Finding the share of Hf replaced by Zr that gives HfSi2 (Cmcm) the wanted longitudinal speed of sound

Problem: at which share of Hf replaced by Zr does the longitudinal speed of sound of HfSi2 (Cmcm) reach 6.23 km/s, to within 0.07 km/s? We answer this with r2SCAN calculations in the unnamed plane-wave code. Keep in mind that calculations are available only at 0, 25, 50, 75 and 100 %, so the answer has to be one of these settings.

A first run at 100 % gives 7.33 km/s. Result of the first run, at an extreme setting: too high. Settings on one side are therefore excluded, and 75 % is run next. It gives 6.83 km/s. From the last two runs, a linear estimate gives roughly 45 %. The closest available choice is 50 %, where we find 6.42 km/s. Continuing in the same direction to 25 %, we find 6.06 km/s. Neither 25 % nor 50 % gives a result within the tolerance, although the target of 6.23 km/s lies between them and they are adjacent settings. The closest result is the one for 25 %, namely 6.06 km/s. A straight-line estimate between the two places the target at about 37 %.